**Finding the biaxial strain in the (001) plane that gives SnS (Pnma) the wanted volume per atom**

We want to find the biaxial strain in the (001) plane at which SnS (Pnma) has a volume per atom of 25.866 Å³, give or take 0.040 Å³. To find it, we run r2SCAN in the unnamed plane-wave code. We can only run the calculation at a fixed set of settings, namely -3, -1.5, 0, +1.5 and +3 %.

Our first setting is 0 %, and it gives 25.622 Å³. The value so far is too low. We know that stretching a crystal usually gives it more volume, so the next setting should lie on the side that corrects this. That points to +3 %, which gives 26.111 Å³. Using a straight line through the two latest runs, we'd expect the target at about +1.5 %. We run the nearest setting, +1.5 %, and get 25.849 Å³. That meets the target of 25.866 Å³ within the tolerance. The search took three runs in total.